Thickness of a film with (110) faces as a control parameter for the mean nearest-neighbour distance of Mo (bcc)

For Mo (bcc), the thickness of a film with (110) faces is sought at which the mean nearest-neighbour distance comes to 2.697 Å, with a tolerance of 0.006 Å. Each run is a PBE calculation in VASP. Calculations are available only at 4.5, 8.9, 13.4 and 17.9 Å.

The first run, at 8.9 Å, gives 2.664 Å.

The result lies below the target. To find out which way to move, a second run is made at 13.4 Å, giving 2.680 Å.

The result approached the target but did not reach it. A further step to 17.9 Å gives 2.695 Å.

The result is close enough to 2.697 Å to lie within the tolerance, so the search stops here.